# Selecting from crystals of four elements a crystal of given density

Which of 12 crystals of four elements has a density of 6.03 g/cm³, within 0.20 g/cm³? Calculations with SevenNet-0 in SevenNet answer this, one candidate at a time. The mean atomic mass is already known for every candidate and is listed in the table below.

<table>
<tr><th>candidate</th><th>structure</th><th>mean atomic mass (u)</th></tr>
<tr><td>ZrTa2NiSi4</td><td>Pm</td><td>78.0</td></tr>
<tr><td>HfNbPb2O6</td><td>Pmm2</td><td>78.2</td></tr>
<tr><td>MgSc4ZnO8</td><td>F-43m</td><td>28.4</td></tr>
<tr><td>Sr2ZrHfO6</td><td>I4/m</td><td>54.1</td></tr>
<tr><td>Li4Zn4AsP3</td><td>P-43m</td><td>38.1</td></tr>
<tr><td>AlInCdO4</td><td>Imma</td><td>45.5</td></tr>
<tr><td>Mg2ZnCdO4</td><td>P3m1</td><td>36.3</td></tr>
<tr><td>HfSiSn2O8</td><td>Cmm2</td><td>47.7</td></tr>
<tr><td>KIn2AgSe2</td><td>P-3m1</td><td>89.1</td></tr>
<tr><td>AlGa2As2P</td><td>Pm</td><td>57.9</td></tr>
<tr><td>La6MgInC2</td><td>P4/mmm</td><td>99.7</td></tr>
<tr><td>Al2NiCu2Ag</td><td>P4mm</td><td>57.9</td></tr>
</table>

The candidates are chosen with a rule drawn from earlier results for crystals of four elements, in which those with a higher mean atomic mass have mostly shown a higher density.

The first candidate is Li4Zn4AsP3, whose density comes out as 3.88 g/cm³. Since the result falls short of the target, we turn to a higher mean atomic mass and take Al2NiCu2Ag, with 57.9 u, which gives 7.21 g/cm³. On a linear estimate from the last two results, the target corresponds to a mean atomic mass of roughly 50.9 u. The closest remaining candidate is HfSiSn2O8, at 47.7 u, which yields 6.96 g/cm³. Since the result exceeds the target, we turn to a lower mean atomic mass and take AlInCdO4, with 45.5 u, which gives 6.00 g/cm³. This is the crystal that was sought, and the search ends here.